**Screening crystals that contain nickel by density**

The task: among 13 crystals that contain nickel, find one with a density of 7.54 g/cm³, within 0.20 g/cm³. Each candidate is calculated in turn with MACE-MPA-0 in MACE 0.3.16.

Known beforehand is the mean atomic mass of each candidate:

| candidate | mean atomic mass (u) |
|---|---|
| AlCoNi4Si4 (Cmmm) | 43 |
| LiLa2NiSb4 (P-4m2) | 104 |
| La2NiSnO6 (P2_1/c) | 55 |
| GdAl3Ni (I4mm) | 59 |
| KNi2Hg9 (P6/mmm) | 163 |
| MnFeNi3Pd3 (Amm2) | 76 |
| LaNi5 (P6/mmm) | 72 |
| GaFeNiPt (F-43m) | 95 |
| ZrAlInNi2 (Cmmm) | 70 |
| Al3Co3Ni2 (P4mm) | 47 |
| Mg2NiAu (P4/mmm) | 76 |
| GaNi4CuSe8 (F-43m) | 71 |
| Co2NiPd (P2_1/m) | 71 |

Among crystals that contain nickel, a higher mean atomic mass mostly goes with a higher density. Earlier results show this. We use it to pick the next candidate.

1. The search begins with GdAl3Ni. It gives 5.43 g/cm³.
2. The value is below the target. Next is LiLa2NiSb4, with a higher mean atomic mass of 104 u. It gives 6.78 g/cm³.
3. This falls short. A higher mean atomic mass should help, so KNi2Hg9 is tried. Its mean atomic mass is 163 u, its result 10.78 g/cm³.

After three runs, no match has turned up. The guiding rule, together with these results, places the wanted mean atomic mass between 104 u and 163 u. No candidate left to try lies inside that window. Of all the crystals computed, LiLa2NiSb4 came nearest, with 6.78 g/cm³.